I want to find the strain along [11-20] under uniaxial stress at which WMoTe2SeS (P3m1) has a minimum direct gap of 1.235 eV, within 0.007 eV. For this, I run HSE06 calculations in VASP. The crystal structures were relaxed beforehand with rev-vdW-DF2. I can run the calculations only at the following settings: -1.6, -0.8, 0, +0.8 and +1.6 %.

My first calculation is at +0.8 %, with a result of 1.270 eV.

This is too high. With only one run, I cannot tell which way to go, so I try −0.8 % next. It gives 1.342 eV.

Drawing a straight line through the last two runs puts the target at roughly +1.58 %. I take +1.6 %, the nearest available, and get 1.237 eV.

This meets the target of 1.235 eV: at +1.6 %, the value is 1.237 eV. The search took three runs.